Using SIESTA 5.4.2 with PBE+D3, we calculate the ionisation energy of 8 films that contain oxygen one at a time, until one reaches 7.31 eV within 0.08 eV. Known values of the mean nearest-neighbour distance, taken from earlier calculations, are given for all candidates in the table.

```
candidate    crystal structure                    film  mean nearest-neighbour distance (Å)
SnSiO4(010)               Cmmm                  12.9 Å                                1.871
SiO2(0001)              P3_121                   5.4 Å                                1.597
ZnO(10-10)            wurtzite                   8.4 Å                                1.933
CdSO4(100)              Pmn2_1                  13.2 Å                                1.637
LaSbO4(001)               Pbcn                   7.7 Å                                2.056
In2O3(0001)               R-3c                   7.3 Å                                2.104
SnO2(100)                    –  11 Å, O at the surface                                2.080
SiGeO4(100)               Cmmm                   6.1 Å                                1.768
```

For films that contain oxygen, earlier results mostly pair a larger mean nearest-neighbour distance with a lower ionisation energy. Candidates are picked with this in mind.

First up is In2O3(0001): 6.89 eV.

Since the result falls short, the next pick has a smaller mean nearest-neighbour distance: LaSbO4(001) at 2.056 Å, yielding 6.16 eV.

Against expectation, LaSbO4(001) took the value away from the target. Clearly more than mean nearest-neighbour distance matters here, and the search goes on. With the result too low, we turn to SiGeO4(100), which has a smaller mean nearest-neighbour distance (1.768 Å). Result: 8.07 eV.

The linear estimate from the last two results is a mean nearest-neighbour distance of about 1.883 Å. SnSiO4(010), with 1.871 Å, is nearest among those left and gives 7.29 eV.

With this result, the crystal that was looked for is found after four runs.